At which pressure does the lattice parameter a of SiO2 (Pa-3) reach 4.457 Å, within 0.001 Å? We answer this with PBEsol calculations in CP2K. We can run calculations only at 0, 1.5, 3 and 6 GPa.

Starting at 0 GPa, the calculation gives 4.470 Å. Because pressure usually shortens the lattice parameters, a result that is too high points to 3 GPa as the next setting. That run gives 4.456 Å. The result matches the target of 4.457 Å within the tolerance, and the search stops after two runs. Between the runs, exactly 4.457 Å corresponds to about 2.79 GPa by interpolation.